## Search over pressure for a target lattice parameter a of KBiO2 (R-3m)

Wanted is the pressure at which the lattice parameter a of KBiO2 (R-3m) comes to 3.538 Å, give or take 0.004 Å. The answer comes from calculations with r2SCAN in VASP 6.6.1. The available settings are limited to 0, 2.5, 5 and 7.5 GPa.

The first run, at 7.5 GPa, gives 3.515 Å. So far the value is too low. It is known that pressure usually shortens the lattice parameters. This points to 2.5 GPa as the next setting. The result is 3.565 Å. The linear estimate from the last two runs is about 5.2 GPa. The next run uses the nearest available setting, 5 GPa, and gives 3.539 Å. This is within the tolerance. The search ends.

The following table gives all runs in sequence.

```
pressure (GPa)  a (Å)
7.5             3.515
2.5             3.565
5               3.539
```